Search over 15 crystals of space group R-3m for a density of 11.072 g/cm³ within 0.300 g/cm³. Method: TPSS in VASP, one candidate per run. Already available for all candidates is the mean atomic mass:

| candidate | mean atomic mass (u) |
|---|---|
| PdSn | 112.6 |
| AlPt | 111.0 |
| CuBiF4 | 58.1 |
| In2Ni3Se2 | 80.5 |
| CeHf | 159.3 |
| KYO2 | 40.0 |
| PtRu | 148.1 |
| CuSbF4 | 43.5 |
| ScGaN2 | 35.7 |
| CeZr | 115.7 |
| YInN2 | 57.9 |
| TaVC2 | 64.0 |
| SrCN2 | 31.9 |
| YGaN2 | 46.7 |
| Pb2TeSe | 155.2 |

Guide: for crystals of space group R-3m, earlier results show a higher density mostly where the mean atomic mass is higher. For In2Ni3Se2, tried first, the density comes out at 7.880 g/cm³. The result is too low. CeZr, with the higher mean atomic mass of 115.7 u, follows and gives 7.753 g/cm³. CeZr moves away from the target, so mean atomic mass is not the only factor. Continuing. To bring the result up, CeHf was tried, having a higher mean atomic mass of 159.3 u. It gives 10.922 g/cm³. So this crystal is the one sought.